### Search over the share of K replaced by Na for a target longitudinal speed of sound in KH (rock salt)

The target is a longitudinal speed of sound of 4.705 km/s ± 0.070 km/s for KH (rock salt). The share of K replaced by Na is varied and each setting is evaluated with PBEsol in Quantum ESPRESSO. Calculations are available only at the following settings: 0, 25, 50, 75 and 100 %.

An initial run at 50 % gives 5.043 km/s. The value exceeds the target, and the direction of change is not yet known. A run at 0 % gives 4.462 km/s.

A straight line through the last two runs reaches the target at about 21 %. The nearest available setting, 25 %, gives 4.726 km/s. This lies within the tolerance, and the search ends.